The target was a volume per atom of 23.911 Å³ for Mg3Sb2 (P-3m1), with a tolerance of 0.070 Å³, and the setting to find was the pressure. All runs used LDA in GPAW. I was limited to runs at 0, 1, 2 and 3 GPa, so no intermediate settings were tried.

The starting point was 0 GPa, and the run there gave 24.874 Å³. The result so far was too high, and pressure lowers the volume per atom. That pointed to 2 GPa as the next setting, which gave 23.942 Å³. With that run inside the tolerance, the search was complete after two runs.